Among 13 crystals that contain yttrium, a crystal is sought whose minimum direct gap is 0.960 eV, within 0.200 eV. Each candidate is calculated in turn with revPBE, using GPAW 26.7.0. Structural relaxation had been carried out earlier with PBE, not with the method of these calculations.

Known values of the mean atomic mass for the candidates are as follows.

| candidate | mean atomic mass (u) |
|---|---|
| Y2O3 (P-3m1) | 45 |
| NaYZr2O6 (Amm2) | 39 |
| YAlN2 (I4_1/amd) | 36 |
| YAl2GaN4 (P3m1) | 34 |
| LaYCr2O6 (R3) | 43 |
| La3YO6 (R-3) | 60 |
| Y2CdSe4 (spinel) | 87 |
| LaYTa2S8 (Cm) | 71 |
| YNbO4 (P2_1) | 41 |
| YAlInN3 (P3m1) | 45 |
| Y2Si2O7 (C2/m) | 31 |
| LaYCdO4 (I4mm) | 58 |
| YAlIn2N4 (Cm) | 50 |

Previous calculations on crystals that contain yttrium show a tendency for the minimum direct gap to be smaller when the mean atomic mass is higher, and this informs the selection.

The search begins with LaYCr2O6. Its minimum direct gap is calculated as 1.567 eV. The value lies above the target. The next candidate has a higher mean atomic mass: YAlIn2N4, at 50 u, which gives 1.014 eV. This matches the target of 0.960 eV within the tolerance, so the search is complete.